The search covers 11 crystals that contain cobalt. Its aim is a formation energy of 0.14 eV/atom, within 0.02 eV/atom. Each step is one calculation with LDA in SIESTA.

Earlier calculations provide the mean nearest-neighbour distance for all candidates. The table gives them.

| candidate | mean nearest-neighbour distance (Å) |
|---|---|
| Al3CoRu2 (Pmmm) | 2.499 |
| CoNi3Si3Ge (Pm) | 2.261 |
| V2CoPtSi4 (Pm) | 2.359 |
| CoSn (CsCl type) | 2.660 |
| TaAlCoCu (Pmm2) | 2.410 |
| CoPdGe2 (P2_1) | 2.392 |
| CoPd3Si3Ge (Pm) | 2.357 |
| Co3Pt2Re3 (P-6m2) | 2.564 |
| CoPt3Si3Ge (Pm) | 2.352 |
| CoIrSb2O6 (P4mm) | 2.003 |
| Co2Pd2Si3Ge (Pm) | 2.297 |

The choice of candidate follows a rule for crystals that contain cobalt. In earlier results, a larger mean nearest-neighbour distance mostly came with a higher formation energy. The calculation for Al3CoRu2 comes first. Its formation energy is -0.65 eV/atom. The target is higher. Hence CoSn is tried, whose mean nearest-neighbour distance is larger at 2.660 Å. Its value is 0.14 eV/atom. This is the crystal sought. The search stops after two runs.